Target transverse speed of sound among crystals of space group P-3m1

Goal: a transverse speed of sound of 2.493 km/s, within 0.010 km/s, among 8 crystals of space group P-3m1. One candidate per run, calculated with MEAM in LAMMPS. The mean atomic mass is available for all candidates beforehand:

```
candidate  mean atomic mass (u)
MnFe2Ni9                   57.9
CoCu2                      62.0
Ni2Pd                      74.6
NiPd                       82.6
Co2Cu                      60.5
NiPd5                      98.5
Fe3Co2Ni                   57.3
CoCu                       61.2
```

For crystals of space group P-3m1, the transverse speed of sound is mostly lower where the mean atomic mass is higher, according to earlier results. The next candidate is chosen on this basis.

1. The search starts with Ni2Pd, whose transverse speed of sound comes out as 2.695 km/s.
2. This is too high, so the next candidate has a higher mean atomic mass: NiPd, with 82.6 u. It gives 2.496 km/s.

With this crystal the target 2.493 km/s is met, and the search ends after two runs.